Finding the right share of In replaced by Zr for the density of InN (rock salt)

The question was at which share of In replaced by Zr the density of InN (rock salt) reaches 8.1 g/cm³, to within 0.1 g/cm³. I've tried to answer it with PET-MAD-S 1.6 calculations in UPET 0.3.1. I should mention that I'm limited to 0, 25, 50, 75 and 100 %, and runs at any other setting aren't possible.

I started at 75 %, which gave 7.5 g/cm³.
That is below the target. To see which way the value moves, a second run was needed, and at 25 % it gave 8.1 g/cm³.
That falls within the tolerance, so no further runs were needed.